The search covers 15 crystals of space group P3m1 and seeks a minimum optical phonon frequency of 45.88 cm⁻¹, within 2.00 cm⁻¹. Each step is one PET-OMat-S calculation in UPET 0.3.1. Known bulk moduli of the candidates, from earlier calculations:

```
candidate    bulk modulus (GPa)
InAlSb2                   42.48
Ta2W4CN5                 353.59
Al5GaAs3N3                92.53
CsNaNbSe2                 23.85
TaGeC2                   176.60
Si2Ge                     75.39
MnCrGeP                  113.51
Mg2Zn4SeS5                59.87
PtSnPb4C4                 79.39
Zn4Cd4Te7Se               38.71
Nb3Co2NiSi3              164.19
Zn5Hg3Te8                 38.15
Mg5HgS6                   53.62
CuAgAuSn                  80.02
MgZnCd2S4                 55.75
```

Guide: among crystals of space group P3m1, earlier results link a higher bulk modulus with a higher minimum optical phonon frequency in most cases.

MnCrGeP is calculated first and gives 166.71 cm⁻¹. To lower the result, the next crystal has a lower bulk modulus: CsNaNbSe2, 23.85 GPa, giving 45.35 cm⁻¹. The search is over: this is the crystal sought. Total: two runs.